The question here is what number of layers brings the band gap of MoSeS (Pnma) to 1.222 eV, to within 0.020 eV. Calculations with r2SCAN+D3(BJ)-ATM in the unnamed plane-wave code answer it. The settings we could run are 1, 2, 3 and 4 layers. Nothing in between was computed.

Run 1 at 2 layers comes out at 1.331 eV. The value is above the target, but one run says nothing about the slope. A second run at 1 layer gives 1.675 eV. The result got worse, so the next run is on the other side, at 3 layers, with 1.216 eV. This one is inside the tolerance, and the search ends with three runs.

The table below lists every run so far, oldest first.

```json
[
  {"layers": 2, "band gap (eV)": 1.331},
  {"layers": 1, "band gap (eV)": 1.675},
  {"layers": 3, "band gap (eV)": 1.216}
]
```